Searching crystals of three elements for a target maximum zone-centre phonon frequency without LO shift

To determine which of 11 crystals of three elements has a maximum zone-centre phonon frequency without LO shift of 285.02 cm⁻¹ (tolerance 10.00 cm⁻¹), successive HSE06 calculations were performed in the unnamed code, one candidate at a time.

Below, the candidates are listed together with their previously known mean atomic mass.

| candidate | structure | mean atomic mass (u) |
|---|---|---|
| Sr2SiO4 | I4/mmm | 38.2 |
| V6SnSb | Pm-3 | 68.3 |
| Al5InAs6 | C222 | 58.3 |
| MgScCu2 | Heusler | 49.1 |
| Ti2GaMo | P4/mmm | 65.4 |
| NbWMo2 | F-43m | 117.2 |
| TaAl10W | P312 | 52.9 |
| AlGa4Co5 | P4/mmm | 60.1 |
| NbVMo2 | P4/mmm | 83.9 |
| NaAlTe2 | I-42d | 76.3 |
| KNbO3 | P4mm | 36.0 |

Earlier data for crystals of three elements suggest that the mean atomic mass and the maximum zone-centre phonon frequency without LO shift vary in opposite directions: where the mean atomic mass is higher, the maximum zone-centre phonon frequency without LO shift is mostly lower. The choice of candidates followed this pattern.

1. Sr2SiO4 was calculated first, with a maximum zone-centre phonon frequency without LO shift of 627.40 cm⁻¹.
2. Since the value was too high, NbVMo2 was calculated next, its mean atomic mass of 83.9 u being higher. The result was 289.27 cm⁻¹.

This crystal thus satisfies the target of 285.02 cm⁻¹ and concludes the search.